## Picking out one of the crystals of four elements by its density

Among 11 crystals of four elements, I looked for one with a density of 6.84 g/cm³ (within 0.10 g/cm³), calculating the candidates one after another with SevenNet-l3i5 in SevenNet. For all candidates the mean atomic mass is known in advance, as shown in the following table.

| candidate | structure | mean atomic mass (u) |
|---|---|---|
| K2NaAlF6 | Fm-3m | 24 |
| Sc2V2CuIr | P4/mmm | 75 |
| SrCaCu2O4 | P4/mmm | 40 |
| CsInSn2O6 | P4/mmm | 58 |
| ZnAg2SiS4 | I-4 | 55 |
| GePb5Se2S4 | C2/m | 116 |
| AlGaIn2N4 | P-4m2 | 48 |
| K2TaNbS6 | P4/mmm | 54 |
| CdFeIrPb | P4mm | 142 |
| TiNbV2O8 | P2/m | 31 |
| Sr2RuBiO6 | P4/mmm | 58 |

Earlier results for crystals of four elements show that those with a higher mean atomic mass mostly have a higher density, which helps guide the choice of the next candidate.

ZnAg2SiS4 was calculated first and gives a density of 4.25 g/cm³.

The result is too low, so a crystal whose mean atomic mass is higher comes next. That is Sc2V2CuIr (75 u), which gives 7.57 g/cm³.

That is too high, so the next candidate should have a mean atomic mass that is lower: CsInSn2O6, with 58 u. It gives 6.83 g/cm³.

This is the one we were after, which ends the search after three runs.